The biaxial strain in the (110) plane at which the density of BaSrHf2O6 (Fm-3m) reaches 7.84 g/cm³, within 0.01 g/cm³, was determined from PBEsol calculations performed with SIESTA 5.4.2. The search is limited to the values -0.8, 0, +0.8 and +1.6 %, at which calculations can be performed.

A first run at 0 % gave 8.00 g/cm³. The value obtained so far was too high. Since stretching a crystal usually lowers its density, the search moved to +1.6 %, which gave 7.84 g/cm³. With this value, the target is reproduced within the tolerance, and the search was terminated.